We look for the share of Cl replaced by Br that brings the volume per atom of KCl (rock salt) to 30.5 Å³, within 0.2 Å³, using PET-OMAD-S calculations in UPET. Runs are possible only at the following settings: 0, 25, 50, 75 and 100 %.

First run: 25 %, giving 31.7 Å³. The value is above the target, but one run cannot show the direction. At 75 % the result is 34.0 Å³.

Wrong direction. Going to the other side, to 0 %, gives 30.4 Å³. This lies within the tolerance of the target, so no further run is needed. Total: three runs.